**Cu3Ag3Sn2 (Pmm2): reaching a target mean nearest-neighbour distance by varying the biaxial strain in the (100) plane**

For Cu3Ag3Sn2 (Pmm2), the task is to find the biaxial strain in the (100) plane at which the mean nearest-neighbour distance comes to 2.7287 Å, give or take 0.0010 Å. The runs were done with PBEsol in SIESTA. Keep in mind that we can only run the calculations at -1.5, -0.75, 0, +0.75 and +1.5 %, so the answer has to be one of those settings.

I started at 0 %, which gives 2.7364 Å.
The current result is too high, and stretching a crystal usually moves its atoms apart. Putting those two together, the next setting to try was -0.75 %. It gave 2.7289 Å.
That is close enough to 2.7287 Å, so no further runs were needed.